The question is at which share of Sc replaced by In the mean nearest-neighbour distance of ScN (rock salt) reaches 2.2616 Å, within 0.0050 Å. Calculations with PET-OMAD-S in UPET are used to answer it. Only the settings 0, 25, 50, 75 and 100 % were available for the calculations.

Starting at 75 %, the calculation yielded 2.3064 Å. The value exceeds the target, and one run alone does not indicate the direction. A second run at 50 % gave 2.2764 Å. The result moved towards the target without reaching it. A run further on, at 25 %, gave 2.2591 Å. The target is thus met within the tolerance, and the search concludes.